**Finding a target maximum zone-centre phonon frequency without LO shift among crystals that contain antimony**

We calculate the maximum zone-centre phonon frequency without LO shift of 9 crystals that contain antimony one after another, with PET-MAD-S 1.6 in UPET, until one lands within 9 cm⁻¹ of 124 cm⁻¹.

From earlier calculations, the candidates have the following volumes per atom:

| candidate | volume per atom (Å³) |
|---|---|
| GaSb2As2P (I-4m2) | 28.17 |
| Al2In3Sb3As2 (Imm2) | 29.84 |
| GeSnSb2Te5 (Cm) | 32.98 |
| AlInSbN (R3m) | 21.57 |
| Pb2SbBr (P3m1) | 38.63 |
| Al2Ga4SbAs5 (Pm) | 23.90 |
| GeSb2Te2Se2 (I-4m2) | 29.58 |
| Cu2HgSbS4 (I-42m) | 21.90 |
| K2ZnCdSb2 (P-6m2) | 32.78 |

Earlier results on crystals that contain antimony guide the selection. Where the volume per atom is larger, the maximum zone-centre phonon frequency without LO shift is mostly lower.

The candidate Cu2HgSbS4 goes first and gives 276 cm⁻¹.

That is too high, so the next candidate has a larger volume per atom: GeSb2Te2Se2, at 29.58 Å³. It gives 135 cm⁻¹.

The linear estimate from the last two results is a volume per atom of about 30.18 Å³. The nearest remaining candidate is Al2In3Sb3As2, at 29.84 Å³, which gives 333 cm⁻¹.

For Al2In3Sb3As2, the value moves the wrong way. The volume per atom alone does not settle the outcome. Since the value is too high, we choose Pb2SbBr, whose volume per atom is larger at 38.63 Å³. Its result is 126 cm⁻¹.

That is within the tolerance, so this crystal is the one sought. The search stops here.